Finding a crystal with a chosen minimum direct gap among crystals of space group Imm2

Among 9 crystals of space group Imm2, we seek one whose minimum direct gap equals 0.5 eV within 0.1 eV, evaluating the candidates one after another with r2SCAN+rVV10 in VASP.

For each candidate, the mean atomic mass is already available, as shown in the following table.

```
candidate   mean atomic mass (u)
GaIn4As3P2                 81.57
Ga3Sb2P                    80.61
YScAlN3                    33.81
Al2GaAs3                   58.08
GeC3                       27.17
BaSrZr2O6                  50.34
Al2GaSb3                   81.49
Ge3Sn5O8                   58.71
YScGaN3                    40.93
```

Earlier results for crystals of space group Imm2 show that those with a higher mean atomic mass mostly have a smaller minimum direct gap, and this guided the choice of candidates. The first calculation, for BaSrZr2O6, yields 4.1 eV. This is too high, so a crystal with a higher mean atomic mass comes next: Al2GaSb3, whose mean atomic mass is 81.49 u. It gives 1.4 eV. Since the result lies above the target, we turn to a crystal with a higher mean atomic mass, namely GaIn4As3P2 (81.57 u), which yields 0.5 eV. This crystal therefore meets the target of 0.5 eV, which completes the search after three runs.